The band gap of AlBPN (P3m1) depends on the pressure, and PBEsol runs in Quantum ESPRESSO are used to find where it reaches 1.13 eV, within 0.01 eV. Calculations can be performed at 0, 2, 4 and 8 GPa only.

The first run, at 4 GPa, gives 1.03 eV. The value is below the target, and the direction is not yet known. A second run is made at 0 GPa, giving 1.13 eV. That lies within the tolerance, which ends the search.